Sought is the pressure at which Ru (hcp) has a density of 12.67 g/cm³ (within 0.01 g/cm³). Calculations with SCAN in VASP are used for this. The runs are restricted to 0, 1.5, 3 and 4.5 GPa.

The first run is made at 0 GPa, and 12.56 g/cm³ is obtained. Because pressure raises the density, a value that is too low indicates on which side the next setting should lie. The setting 1.5 GPa was taken and yielded 12.61 g/cm³. From a straight line through the last two results, the target is expected near 3.3 GPa. The run is made at 3 GPa and gives 12.66 g/cm³. With this, the target of 12.67 g/cm³ is met within the tolerance, and the search is ended.